The task: find, among 12 films with (11-20) faces, a crystal whose ionisation energy equals 5.816 eV to within 0.040 eV. PBEsol calculations in Quantum ESPRESSO 7.5 handle one candidate at a time.

Earlier calculations supply the band gap for all candidates. We list them in the table below.

```
candidate         crystal structure                    film  band gap (eV)
Al5As4P(11-20)                  R3m                   6.0 Å          0.244
GaAlAs2(11-20)                  R3m                   4.0 Å          1.663
CdSiN2(11-20)                   R3m                   4.7 Å          0.546
InBAsN(11-20)                   R3m                   6.9 Å          0.276
GaIn2As2P(11-20)               P3m1                   6.2 Å          0.372
BaTaSbO6(11-20)                P312                   8.1 Å          2.418
GaCuS2(11-20)                  P3m1                   7.5 Å          1.032
MgCdSe2(11-20)                  R3m                   6.4 Å          1.979
MgAlGaO4(11-20)                 R3m                   7.9 Å          2.506
SrCd2Sb2(11-20)               P-3m1                   9.4 Å          0.665
MgGeN2(11-20)                   R3m                   9.6 Å          0.762
HgCdTe2(11-20)                    –  9 Å, Te at the surface          0.926
```

Earlier results on films with (11-20) faces guide the search. In that group, crystals whose band gap is larger mostly have a higher ionisation energy. GaAlAs2(11-20) comes first. Its ionisation energy is 5.431 eV. Since the value is too low, we choose MgCdSe2(11-20), with a larger band gap of 1.979 eV, and obtain 5.830 eV. This meets the target 5.816 eV, so this crystal is the one we look for. The search ends after two runs.